Finding the pressure that gives ZrHfN2 (P4/mmm) a chosen Fermi velocity

The pressure is adjusted until the Fermi velocity of ZrHfN2 (P4/mmm) lies within 0.010 ×10⁵ m/s of 10.452 ×10⁵ m/s. Each run uses rSCAN as implemented in VASP. Runs could be carried out at 0, 3, 6 and 9 GPa and at no other setting.

The search begins at 0 GPa, which gives 10.264 ×10⁵ m/s. The first run was made at an extreme setting. Its result was too low. This left only the settings on one side as candidates. The next choice was 3 GPa, which gave 10.364 ×10⁵ m/s. The last two runs suggest, by a linear estimate, a setting of about 5.6 GPa. The closest available one is 6 GPa. It gives 10.459 ×10⁵ m/s. The target was 10.452 ×10⁵ m/s, and this result lies within the tolerance. The search therefore ends.